## Picking one of the crystals of space group P-1 by its bulk modulus

Our task is to find a crystal. It should have a bulk modulus of 55.7 GPa, within 8.0 GPa. The candidates are 12 crystals of space group P-1, and we calculate them one by one with PET-OMAD-S in UPET 0.3.1.

Here is a table of the volume per atom for all candidates. The values come from earlier calculations.

<table>
<tr><th>candidate</th><th>volume per atom (Å³)</th></tr>
<tr><td>TaVSe5</td><td>20.8</td></tr>
<tr><td>ZrHfPb4</td><td>24.7</td></tr>
<tr><td>Hf4ZnAl2Ga4Ag</td><td>16.6</td></tr>
<tr><td>La3GeI5</td><td>38.8</td></tr>
<tr><td>YSc4Al4InN10</td><td>10.5</td></tr>
<tr><td>HfTa2Nb2C5</td><td>11.2</td></tr>
<tr><td>TaNb2WO8</td><td>11.5</td></tr>
<tr><td>ScV2GaO8</td><td>10.1</td></tr>
<tr><td>ZrHfSi4</td><td>16.1</td></tr>
<tr><td>Rh2SbSe8</td><td>21.0</td></tr>
<tr><td>V2AlGaO8</td><td>9.5</td></tr>
<tr><td>RuAs4</td><td>18.8</td></tr>
</table>

Earlier work on crystals of space group P-1 gives us a hint. If the volume per atom is larger, the bulk modulus is mostly lower. We follow this hint when choosing.

First we calculate V2AlGaO8. The result is 157.3 GPa. The target is lower than this. We move to a crystal with a larger volume per atom. That is TaVSe5, at 20.8 Å³. The result is 57.5 GPa. This crystal is the one we wanted. The search ends after two runs.